Calculations with r2SCAN, performed in VASP 6.6.1, are used to locate the biaxial strain in the (001) plane at which LiBiI4 (Imma) has a volume per atom of 38.76 Å³, within 0.04 Å³. Calculations are available only at the following settings: -1, -0.5, 0, +0.5 and +1 %.

A first calculation at 0 % yields 39.19 Å³.

It is well established that stretching a crystal usually gives it more volume. As the current result was too high, the setting −1 % was the sensible next choice, and it returned 38.77 Å³. With this result inside the tolerance, the search is complete after two runs.